At what biaxial strain in the (001) plane does SnP (I4mm) have a mean nearest-neighbour distance of 2.6058 Å, within 0.0009 Å? WC runs in Quantum ESPRESSO are used to find out. Runs are possible only at -3, -2, -1 and 0 %.

The first run, at 0 %, gives 2.6236 Å. Because stretching a crystal usually moves its atoms apart, a value that is too high calls for a move toward -2 %. There the result is 2.6112 Å. A straight line through the last two runs reaches the target near -2.9 %. The nearest available setting is -3 %, which gives 2.6053 Å. That is within the tolerance of the target, so the search ends.